Mg2Si (antifluorite): adjusting biaxial strain in the (001) plane to obtain a required mean nearest-neighbour distance

At which biaxial strain in the (001) plane does the mean nearest-neighbour distance of Mg2Si (antifluorite) reach 2.712 Å, within 0.002 Å? This is determined here through PET-MAD-S 1.6+D3(BJ) calculations in UPET 0.3.1. The admissible settings are limited to -2.4, -1.6, -0.8 and 0 %.

Starting at −2.4 %, the value obtained is 2.691 Å. At this stage the result is too low. It is known that stretching a crystal usually moves its atoms apart. The search therefore moves to −1.6 %, where the value is 2.702 Å.

The straight line through the previous two results meets the target at about −0.87 %. Taking the nearest available setting, −0.8 %, the value obtained is 2.713 Å. The target is thereby reached within the tolerance, which ends the search after a total of three runs.